I look for the share of P replaced by Si at which the lattice parameter c of B6AsP5 (Cm) comes to 9.1225 Å, within 0.0040 Å, using PET-MAD-S 1.6+D3(BJ) in UPET 0.3.1. I can give results for 0, 6.67, 10 and 20 % only, since these are the settings at which runs are possible.

At 6.67 %, the first result is 9.1296 Å. Too high so far. Since a single run does not fix the direction, I run at 10 % as well and get 9.1370 Å. The last step went the wrong way, so I go to 0 % instead, which gives 9.1207 Å. It meets the target of 9.1225 Å within the tolerance, so I made no further runs. Interpolating between the runs, I estimate that exactly 9.1225 Å lies at about 1.35 %.

I collect the runs from this section in the following table, in chronological order.

```
share replaced (%),c (Å)
6.67,9.1296
10,9.1370
0,9.1207
```